In this example, the question is which of 12 crystals that contain lutetium has a mean nearest-neighbour distance of 3.312 Å, within 0.030 Å. We calculate the mean nearest-neighbour distance for one candidate at a time, using PBE in VASP.

Before starting, here is the mean atomic mass of each candidate, which is already known.

\begin{tabular}{lr}
\hline
candidate & mean atomic mass (u) \\
\hline
LaLuAl2O6 (Pmma) & 46 \\
NaLuVO4 (I4mm) & 45 \\
Lu2AlGaO6 (C2/m) & 54 \\
Lu4PClO4 (C2/m) & 83 \\
Eu3LuCd2Hg2 (P-4m2) & 157 \\
NaLuTi2O6 (Amm2) & 39 \\
LuScTaNbO8 (P2) & 52 \\
LuScAs2 (P4/mmm) & 92 \\
LuY2Bi3O9 (P31m) & 75 \\
LuTiClO3 (C2/m) & 51 \\
LuYSc2O6 (I-42m) & 45 \\
LuInN2 (P4/mmm) & 79 \\
\hline
\end{tabular}

Here a trend helps: among crystals that contain lutetium, a higher mean atomic mass mostly goes with a larger mean nearest-neighbour distance, according to earlier results. This guides which candidate to try next.

1. First on the list is LuTiClO3, which gives a mean nearest-neighbour distance of 2.076 Å.
2. Because the result is too low, we choose LuScAs2, whose mean atomic mass of 92 u is higher. Its result is 2.801 Å.
3. This is too low, so a crystal with a higher mean atomic mass is taken next: Eu3LuCd2Hg2, with 157 u. It gives 3.292 Å.

This crystal matches the target, which ends the search after three runs.